Picking out one of the crystals of three elements by its bulk modulus

We're looking among 10 crystals of three elements for one with a bulk modulus of 43.4 GPa, give or take 6.0 GPa. Each candidate is calculated with LDA in GPAW, one after the other. We can start from what earlier calculations tell us, namely the mean nearest-neighbour distance of each candidate:

| candidate | structure | mean nearest-neighbour distance (Å) |
|---|---|---|
| NaAgSe | P4/nmm | 2.7842 |
| ScTaO4 | I-4m2 | 1.9707 |
| In4AsP3 | I-42m | 2.5300 |
| In3SbP2 | P3m1 | 2.5574 |
| YAg3C | Pm-3m | 2.3472 |
| HfAlPd2 | Heusler | 2.7289 |
| ZrGeO4 | Cmmm | 1.9275 |
| CsPbCl3 | cubic perovskite | 2.9823 |
| NaLi2As | Heusler | 2.7224 |
| GaInP2 | P-4m2 | 2.4064 |

We can lean on what is known for crystals of three elements. There, those with a larger mean nearest-neighbour distance have mostly shown a lower bulk modulus, and this guides the choice.

1. Let's begin with ZrGeO4. Its bulk modulus is 238.9 GPa.
2. The value is above the target, so we move to NaAgSe, with its larger mean nearest-neighbour distance of 2.7842 Å. It gives 47.1 GPa.

This is close enough to the target of 43.4 GPa, so the search can stop with this crystal.